At which biaxial strain in the (001) plane does the band gap of AlSb (zinc blende) reach 1.104 eV, to within 0.010 eV? Calculations with PBE+D3 in PySCF answer this. Geometries come from an earlier relaxation with PBEsol. Runs are possible only at 0, +0.5, +1 and +1.5 %.

The search begins at 0 %, which gives 1.258 eV.

The first run used the setting at one end of the range, and its value was too high. Only settings on one side remain, so +1 % is next. It gives 1.105 eV.

The result is within the tolerance. The search is complete after two runs.